**Finding a wanted effective electron mass among crystals that contain aluminium**

Find one of 9 crystals that contain aluminium whose effective electron mass is 0.45 mₑ, within 0.01 mₑ. You compute the candidates one after another using PBEsol in PySCF 2.15.1.

The following table shows, for each candidate, the minimum direct gap that earlier calculations report.

```json
[
  {"candidate": "AlIn3P4 (P-43m)", "minimum direct gap (eV)": 1.186},
  {"candidate": "Al4SbAs2P (Pmm2)", "minimum direct gap (eV)": 0.704},
  {"candidate": "YAlInN3 (P3m1)", "minimum direct gap (eV)": 1.888},
  {"candidate": "AlInAs2 (P-4m2)", "minimum direct gap (eV)": 0.617},
  {"candidate": "AlInP2 (P3m1)", "minimum direct gap (eV)": 1.529},
  {"candidate": "YAlN2 (P-4m2)", "minimum direct gap (eV)": 2.143},
  {"candidate": "Al4SbAs2P (Pm)", "minimum direct gap (eV)": 0.589},
  {"candidate": "Al3BN4 (P-43m)", "minimum direct gap (eV)": 3.214},
  {"candidate": "Al2AsP (R3m)", "minimum direct gap (eV)": 2.119}
]
```

Past results for crystals that contain aluminium guide the search. In these crystals a larger minimum direct gap mostly means a larger effective electron mass.

You start with Al4SbAs2P (Pmm2), which gives 0.30 mₑ. The value is too low. Next is YAlInN3, whose minimum direct gap of 1.888 eV is larger, and the result is 0.42 mₑ. A linear estimate from the last two results points to a minimum direct gap near 2.184 eV. The closest remaining candidate is YAlN2 (2.143 eV), which yields 0.30 mₑ. The rule of thumb fails for YAlN2, whose result lies further from the target. Other factors besides the minimum direct gap matter, and the search continues. Since the value falls short of the target, Al3BN4 comes next, with a larger minimum direct gap of 3.214 eV. It gives 0.45 mₑ. That matches the target of 0.45 mₑ, and the search ends after four runs.